At which pressure does the mean nearest-neighbour distance of Si4Ge2SnC3 (R3m) come to 2.0086 Å, within 0.0009 Å? The question was answered with PBEsol calculations carried out in VASP 6.6.1. Runs are available at 0, 1.5, 3 and 4.5 GPa and at no other settings, which means the setting in question can only be one of these.

Starting at 4.5 GPa, the calculation gives 1.9908 Å. It is known that pressure usually brings the atoms closer together. With the current value too low, this pointed the search toward 3 GPa, and the run there gave 1.9967 Å. A straight line through the last two runs reaches the target at about 0.0 GPa, so the nearest available setting, 0 GPa, is taken next and gives 2.0091 Å. This satisfies the tolerance, and the search is complete.